The task is to find, among 13 crystals that contain phosphorus, a crystal whose band gap is 0.86 eV within 0.05 eV. The calculations use HSE06 in PySCF. They are done one candidate at a time. Structure relaxation was done separately, with PBEsol. We already know the mean atomic mass of every candidate. It is listed below:

```
candidate  structure  mean atomic mass (u)
B2PN           P-4m2                    17
Ga4SbAs2P       Pmm2                    73
Al4Sb2AsP       P3m1                    57
K4CuAgP2        C2/m                    49
Cs4PCl         P-6m2                   100
In4AsP3        P-43m                    78
Al2InP3         P3m1                    44
CdSnP2         I-42d                    73
Al2SbP          P3m1                    52
In4Sb2AsP       P3m1                   101
Al2InP2N       I-4m2                    41
GaAlP2        Pmc2_1                    40
Al4SbP3        P-43m                    40
```

Among crystals that contain phosphorus, a higher mean atomic mass mostly goes with a smaller band gap. Earlier results show this. It guides which candidate to try next. The first candidate is K4CuAgP2. Its band gap comes out as 1.70 eV. The result is too high. In4AsP3 has a higher mean atomic mass, namely 78 u. It comes out at 1.02 eV. Above the target, so we move to a higher mean atomic mass. Cs4PCl (100 u) yields 0.85 eV. This crystal is the one sought. The search took three runs.